For YAs (rock salt), we look for the share of As replaced by P that brings the volume per atom to 23.538 Å³, allowing a tolerance of 0.080 Å³. Each run is a calculation with PET-OMAD-S in UPET. The calculations are limited to a fixed set of settings, namely 0, 25, 50, 75 and 100 %, and no values in between are available.

We begin at 50 % and obtain 22.933 Å³.
The result lies below the target, and one run alone does not tell us the direction. At 0 % we get 23.755 Å³.
The runs at 0 % and 50 % fall on either side of the target. So 25 % is next, and it yields 23.360 Å³.
So the search stops short. The results for 0 % and 25 %, which are adjacent settings, bracket the target of 23.538 Å³, but neither is close enough. Of the two, 25 % comes nearer, at 23.360 Å³. Drawing a straight line between them, the target would be reached at about 14 %.